Using VASP with r2SCAN+rVV10, we go through 11 crystals of space group I4/mmm, one at a time, to find a band gap of 1.74 eV within 0.08 eV. Structural relaxation was done in a separate step with LDA, ahead of these calculations.

The candidates and their mean atomic mass, which is known in advance, are as follows.

| candidate | mean atomic mass (u) |
|---|---|
| Ti2Ta2PN3 | 66.33 |
| La2Hf3Ag2O10 | 69.94 |
| Ti2Ag | 67.87 |
| GeO2 | 34.88 |
| La2Ag2Ge3O10 | 51.26 |
| La2Ti3Ag2O10 | 46.89 |
| Hf2Cu | 140.18 |
| La2Zr3Ag2O10 | 54.54 |
| Ti2Ta2P3N | 70.57 |
| SmGa2Pd2 | 100.53 |
| TiO2 | 26.62 |

For crystals of space group I4/mmm, earlier results suggest a simple guide: a higher mean atomic mass usually comes with a smaller band gap.

The search begins with GeO2, which gives 3.25 eV. With the result above the target, the next choice is Ti2Ta2P3N, which has a higher mean atomic mass of 70.57 u. Its result is 0.00 eV. A linear estimate from the last two results points to a mean atomic mass near 51.46 u. Among those left, La2Ag2Ge3O10 is closest with 51.26 u, and its result is 0.87 eV. With the result below the target, the next choice is La2Ti3Ag2O10, which has a lower mean atomic mass of 46.89 u. Its result is 1.70 eV. This is close enough, so the search ends with this crystal after four runs.